The question addressed by these r2SCAN+rVV10 calculations in VASP 6.6.1 is at which biaxial strain in the (10-10) plane the density of AuPd (R-3m) equals 15.89 g/cm³, within a tolerance of 0.01 g/cm³. Runs can be performed at -1.5, -1, -0.5 and 0 %, and at no settings in between.

A first calculation at 0 % returns 15.70 g/cm³. At this point the result is too low. It is known that stretching a crystal usually lowers its density. This points the search toward −0.5 %, where the value is 15.76 g/cm³. A straight line through the last two runs reaches the target at about −1.58 %. The nearest available setting is −1.5 %, which gives 15.88 g/cm³. This is within the tolerance of the target, so the search ends here.